## Screening sheets that contain indium for a given ionisation energy

Sought: a crystal among 8 sheets that contain indium with an ionisation energy of 7.23 eV, to within 0.04 eV. Calculations use r2SCAN+rVV10 in the unnamed code, one candidate after another.

The following values of band gap for the candidates come from earlier calculations.

```
candidate                       form  band gap (eV)
InTe                        3 layers            1.1
ScInTe3                     2 layers            0.8
Cr2InFeI4O4             single layer            0.3
In2SeS                  single layer            2.2
InSe         turned 180°, Se over In            1.5
GaIn5Te6                single layer            1.9
Li3Ga2InS6              single layer            2.9
In2Se3                      2 layers            1.2
```

The choice rests on earlier results for sheets that contain indium, in which a larger band gap mostly comes with a higher ionisation energy. First up is GaIn5Te6, with a result of 5.64 eV. That lies below the target. Choosing a larger band gap leads to Li3Ga2InS6, at 2.9 eV, which gives 7.25 eV. This crystal is the one that was looked for, so the search ends here.